## Looking for the right substitution energy among point defects in crystals that contain nitrogen

Calculations with PET-OMat-S in UPET are made one candidate at a time, to find which of 11 point defects in crystals that contain nitrogen has a substitution energy of 2.372 eV, within 0.100 eV. Each candidate's change in volume per atom has been calculated before, and the values are listed below.

```
candidate    crystal structure                      defect  change in volume (%)
Hf2TiCN2                  P3m1   P-doped, cell of 24 atoms                  3.88
AlGa2N3                 P6_3mc  Si-doped, cell of 36 atoms                 −1.29
Zr2TaC2N                I4/mmm  Ti-doped, cell of 30 atoms                 −1.27
TaNO                    P2_1/c  Zr-doped, cell of 24 atoms                  1.54
Sc5In2N7                  Immm  Sn-doped, cell of 28 atoms                 −0.29
AlGa2PN2                    Cm  Sn-doped, cell of 36 atoms                  9.84
ZnGeN2                    P3m1  Sb-doped, cell of 36 atoms                  2.64
Si3Ge3N8                    R3  Ga-doped, cell of 28 atoms                  2.29
Mg2SiGeN4                 P2_1  Ga-doped, cell of 32 atoms                  2.34
Al3Ga3In2N8                 Pm  Ge-doped, cell of 32 atoms                  0.50
Ta2NbN3                     P3  Pb-doped, cell of 36 atoms                  1.62
```

Among point defects in crystals that contain nitrogen, a larger change in volume per atom has mostly gone together with a higher substitution energy in earlier results, and that pattern guides the search. A calculation for Ti-doped Zr2TaC2N opens the search and yields 0.156 eV. Since the value is below the target, Ga-doped Mg2SiGeN4 follows, its change in volume per atom of 2.34 % being larger. It returns 3.412 eV. Joining the last two results with a straight line points to a change in volume per atom of roughly 1.19 %. That makes Zr-doped TaNO, with 1.54 %, the next choice. It returns −0.279 eV. By a linear estimate from the last two results, the target lies near a change in volume per atom of 2.11 %. The closest remaining candidate is Ga-doped Si3Ge3N8, at 2.29 %, which yields 2.390 eV. This is the crystal the search was looking for, found after four runs.